The task is to find the biaxial strain in the (11-20) plane at which AlInO3 (R3c) has a band gap of 2.506 eV, within 0.004 eV. Calculations with BLYP+D3 in SIESTA provide the answer. The crystal structures were relaxed with PBEsol before these calculations. Only the settings -0.5, 0, +0.5 and +1 % are available for runs.

You start at +0.5 % and obtain 2.537 eV.

This lies too high. To learn which way the value moves, a second run at 0 % follows, giving 2.569 eV.

From a linear estimate, the target lies at about +0.98 %. You run the nearest setting, +1 %, which gives 2.504 eV.

With this result the search is complete.